The volume per atom of crystals that contain fluorine and the closest match to a target

Among 9 crystals that contain fluorine, which one reaches a volume per atom of 15.436 Å³ within 0.200 Å³? PBE+D3(BJ) calculations in GPAW test one candidate at a time.

For each candidate, the mean atomic mass is already available:

```
candidate  structure  mean atomic mass (u)
Ba2GaAuF8       P4mm                 57.78
CuHClF           R3m                 29.75
TiF4          I4/mmm                 24.77
WMoN2F2        P-6m2                 57.63
TaSbAs2F2      P-6m2                 81.76
NbSbAs2F2      P-6m2                 67.08
VSbAs2F2       P-6m2                 60.09
SrF2        fluorite                 41.87
BiPF10           P-1                 35.83
```

Among crystals that contain fluorine, a higher mean atomic mass has mostly gone with a larger volume per atom in earlier results, and the search uses this as a guide.

1. First comes NbSbAs2F2. Its volume per atom is 17.596 Å³.
2. The result is too high. A crystal with a lower mean atomic mass follows, SrF2 at 41.87 u, and gives 16.448 Å³.
3. The value is too high. With a lower mean atomic mass of 35.83 u, BiPF10 is next and gives 14.885 Å³.

The search ends without a match. From the results so far and the rule that guided the search, the wanted crystal should have a mean atomic mass between 35.83 u and 41.87 u, yet no untried candidate falls in that range. The closest result was 14.885 Å³, for BiPF10.